We have 10 crystals that contain indium. We want one with a minimum direct gap of 3.0 eV, give or take 0.1 eV. Each candidate is calculated separately with HSEsol in the unnamed plane-wave code. Before these calculations, the structures were relaxed. The method used for that step was PBE. Before starting, look at the mean atomic mass. The table gives it for all candidates.

```
candidate	mean atomic mass (u)
In2AsP (R3m)	83.88
Sc3InN4 (I4/mmm)	38.21
Al3In2N5 (R-3m)	38.06
AlGa2In3As3P3 (P31m)	69.05
GaInCdO4 (R3m)	51.56
ScInCu2O4 (P-3m1)	43.86
Ga3InO6 (Cm)	42.00
KIn2AgSe4 (I-4)	86.56
AlIn6N7 (C2/m)	58.14
AlInO3 (R32)	37.96
```

Here is a useful pattern from earlier results. Among crystals that contain indium, the minimum direct gap is mostly smaller when the mean atomic mass is higher. This guides the search.

The first candidate is Al3In2N5. Its minimum direct gap comes out as 3.3 eV.

This result is too high. So we pick a crystal with a higher mean atomic mass. We choose Ga3InO6, whose mean atomic mass is 42.00 u. It gives 2.9 eV.

Here we have found the crystal we were looking for. No more candidates need checking.